Determination of the biaxial strain in the (001) plane at which Sn (I4_1/amd) attains a target Fermi velocity

The aim was to find the biaxial strain in the (001) plane at which the Fermi velocity of Sn (I4_1/amd) reached 12.40 ×10⁵ m/s within 0.01 ×10⁵ m/s. This was determined from PBEsol calculations in GPAW 26.7.0 with local orbitals. Before the properties were calculated, each structure had been relaxed at the PBE level. The grid of settings comprised -3, -1.5, 0, +1.5 and +3 % only.

The initial setting was 0 %, giving 12.37 ×10⁵ m/s. The value was too low. To establish which way to proceed, a second run was carried out at −3 %, with the result 12.44 ×10⁵ m/s.

A straight line through the last two runs reached the target at about −1.3 %. The nearest available setting was −1.5 %, which gave 12.38 ×10⁵ m/s. Although the target of 12.40 ×10⁵ m/s fell between the results of the adjacent settings −3 % and −1.5 %, neither was within the tolerance. The nearest result was 12.38 ×10⁵ m/s, obtained with −1.5 %. Interpolating linearly gave an estimate of about −2.0 % for the target.